**A search over pressure for a target lattice parameter a of Lu2Ge2O5 (P-3m1)**

The question here is which pressure gives Lu2Ge2O5 (P-3m1) a lattice parameter a of 3.334 Å, within 0.004 Å. We calculate the lattice parameter a with PBE, using VASP 6.6.1. The calculations are possible at 0, 3, 6, 9 and 12 GPa and at no other setting.

The first run, at 0 GPa, gives 3.402 Å. The current value is too high, and pressure usually shortens the lattice parameters. The next setting is therefore 3 GPa. It returns 3.379 Å. A straight line through the last two runs reaches the target at about 8.9 GPa. The nearest available setting is 9 GPa, which gives 3.345 Å. A linear estimate from the last two points puts the target at about 10.9 GPa. The closest setting available is 12 GPa, and it yields 3.331 Å. The result falls within the tolerance, so no further run is needed.